## Screening crystals that contain sulfur for a given transverse speed of sound

We searched 12 crystals that contain sulfur for a transverse speed of sound of 2.02 km/s within 0.10 km/s, calculating one candidate at a time with PBEsol in GPAW.

Known values of the mean atomic mass for the candidates:

```
candidate  structure  mean atomic mass (u)
GaInS3            Cc                 56.14
Mg3Te2S        I-4m2                 60.03
BeAg2SnS4      I-42m                 58.96
ZnSiCS           R3m                 34.38
Hg4TeS3         P3m1                128.27
Al2HgS4          I-4                 54.68
Al2CS           P3m1                 24.51
GeS        rock salt                 52.34
AlInS3           R3c                 47.60
In2TeS        Pmn2_1                 97.32
Cd4TeSe2S         Pm                 95.91
LiAgS           Cmcm                 48.96
```

For crystals that contain sulfur, earlier results mostly pair a higher mean atomic mass with a lower transverse speed of sound, and this guides the search.

The search begins with Al2CS, at 4.73 km/s. Since the value is too high, we pick Cd4TeSe2S with its higher mean atomic mass (95.91 u) and obtain 1.67 km/s. Since the value is too low, we pick Mg3Te2S with its lower mean atomic mass (60.03 u) and obtain 1.92 km/s. That matches 2.02 km/s within tolerance, and this crystal is the one looked for, found after three runs.